## Matching a target energy above the undeformed crystal in Ta (bcc) by varying the uniaxial strain along z

The energy above the undeformed crystal of Ta (bcc) is to be brought to 1.7 meV/atom, within 0.5 meV/atom. The required uniaxial strain along z is found by runs with r2SCAN, done in the unnamed code. Runs are possible only at -3, -2.5, -2, -1.5, -1 and -0.5 %.

The search is started at -2 %. The result is 6.4 meV/atom. The present value is too high. The side to search is set by a known relation: the energy rises as the crystal is deformed further. Accordingly -1 % is used. It yields 1.6 meV/atom. The tolerance is met, so no further runs are needed.